## Finding the biaxial strain in the (0001) plane that gives Si7Sn (P3m1) the wanted density

Goal: find the biaxial strain in the (0001) plane at which Si7Sn (P3m1) has a density of 2.92 g/cm³, give or take 0.01 g/cm³. Method: r2SCAN in VASP. For this check, the available settings are -1, 0, +1 and +2 %, so the answer has to come from one of those.

Starting at 0 % gives 3.01 g/cm³.
Stretching a crystal usually lowers its density. Given that the value is too high, +2 % is the sensible next setting, and it gives 2.92 g/cm³.
Close enough to the target of 2.92 g/cm³. Done after two runs.